# Dependence of the volume per atom of ZrS2 (CdI2 type) on biaxial strain in the (0001) plane

The aim is to find the biaxial strain in the (0001) plane for which ZrS2 (CdI2 type) has a volume per atom of 21.527 Å³, to within 0.040 Å³. Calculations with PBE+D3(BJ), carried out in VASP, serve this purpose. For this purpose, computations are limited to the values -2.4, -1.6, -0.8 and 0 %.

The starting point is 0 %, which gives 21.790 Å³. It is known that stretching a crystal usually gives it more volume. As the value at this stage is too high, the search proceeds to -0.8 %, which gives 21.509 Å³.

The result is therefore close enough to the target of 21.527 Å³, and the search ends after two runs. Interpolation between the runs places the exact value of 21.527 Å³ at about -0.749 %.